Goal of this workflow: a volume per atom of 11.69 Å³ (within 0.01 Å³) for Ta3Mo3N4 (P4mm), reached by adjusting the strain along [110] under uniaxial stress. Each run is a PBE calculation in the unnamed plane-wave code. The settings available for a run are -0.5, 0, +0.5 and +1 %, and nothing in between.

At +1 %, the first calculation comes out at 11.79 Å³. Running 0 % next gives 11.72 Å³. This setting was chosen because the value was too high and stretching a crystal usually gives it more volume. Going by a straight line through the two latest results, the target should be at roughly -0.43 %. So we take -0.5 %, the nearest available, and obtain 11.69 Å³. That is close enough to 11.69 Å³, and the search ends after three runs.